This search uses SevenNet-l3i5+D3(BJ) in SevenNet 0.13.0 to find out at which biaxial strain in the (010) plane the volume per atom of La2Ti2O7 (Cmc2_1) comes to 12.578 Å³, within 0.010 Å³. Runs can be done only at -1.5, -1, -0.5 and 0 %, and at no other settings.

We start at 0 %, which gives 12.655 Å³. So far the result is too high, and stretching a crystal usually gives it more volume. That points to -1 %, and the run there gives 12.505 Å³. A straight line through the last two runs reaches the target at about -0.51 %. The nearest available setting is -0.5 %, which gives 12.580 Å³. This is close enough to 12.578 Å³, and the search ends.